# Searching among crystals that contain zinc for a given effective electron mass

One at a time, 8 crystals that contain zinc are calculated with LDA in VASP 6.6.1 until one has an effective electron mass of 0.623 mₑ, within 0.009 mₑ. These calculations use structures previously relaxed with PBEsol. Earlier calculations supply the following values of band gap:

```
candidate       structure  band gap (eV)
Zn3TeO6                R3           1.20
MgZn3Hg2S6             Cm           0.81
ZnH4SN2              P2_1           2.96
Mg2ZnHgTe4             Cm           0.82
Zn2GeSnO6              R3           1.43
Mg3Zn2O5             R-3m           2.42
ZnBe3Cd2Te3Se3       P31m           1.20
Zn4TeSe3            P-43m           0.91
```

Earlier results for crystals that contain zinc show that those with a larger band gap mostly have a larger effective electron mass. This guides the choice.

The search starts with Mg2ZnHgTe4: 0.090 mₑ. The value is too low, so ZnH4SN2 is tried next for its larger band gap of 2.96 eV. It gives 0.621 mₑ. This is the crystal that was looked for, and the search ends.